Finding the share of In replaced by Mg that gives LaInAg2 (Heusler) a chosen lattice parameter a

The aim is to find the share of In replaced by Mg that brings the lattice parameter a of LaInAg2 (Heusler) to 7.224 Å, to within 0.002 Å. Each run is a calculation with r2SCAN in VASP. Calculations are available only at 0, 25, 50, 75 and 100 %.

The calculation at 0 %, the first in the series, gives 7.199 Å. The search began at the end of the range of settings, where the result came out too low. This leaves settings on one side only. With 25 % the calculation gives 7.207 Å.

Drawing a straight line through the last two results puts the target near 78 %. The run is made at 75 %, the nearest available setting, and gives 7.225 Å. This meets the target of 7.224 Å within the tolerance, which ends the search.

Each of the runs described so far appears in the table below, in the order in which it was carried out.

<table>
<tr><th>share replaced (%)</th><th>a (Å)</th></tr>
<tr><td>0</td><td>7.199</td></tr>
<tr><td>25</td><td>7.207</td></tr>
<tr><td>75</td><td>7.225</td></tr>
</table>